We search 10 crystals that contain neodymium for a net spin moment per atom of 2.529 μB, within 0.070 μB. Each candidate is calculated in turn with PBEsol in the unnamed code.

Earlier calculations provide the mean nearest-neighbour distance for each candidate, as listed in the table.

```
candidate   structure  mean nearest-neighbour distance (Å)
Nd2PtO4          Fmmm                                2.030
NdAl2BO6          R32                                1.700
Nd2NiO4          Fmmm                                2.066
Nd2GaAu2Bi      P-6m2                                2.883
NdB6            Pm-3m                                1.839
NdS         rock salt                                2.838
NdCdPd          P-62m                                2.889
Nd2MnO4          Fmmm                                2.099
NdSmMg2       Heusler                                3.362
Nd2SeO2         P-3m1                                2.454
```

Earlier work on crystals that contain neodymium shows a trend. A larger mean nearest-neighbour distance mostly comes with a larger net spin moment per atom. The next candidate is chosen with this in mind.

First comes Nd2GaAu2Bi. Its result is 1.207 μB. This is too low. So a crystal with a larger mean nearest-neighbour distance is next: NdSmMg2, with a mean nearest-neighbour distance of 3.362 Å. It gives 2.564 μB. The crystal matches the target within the tolerance. The search ends.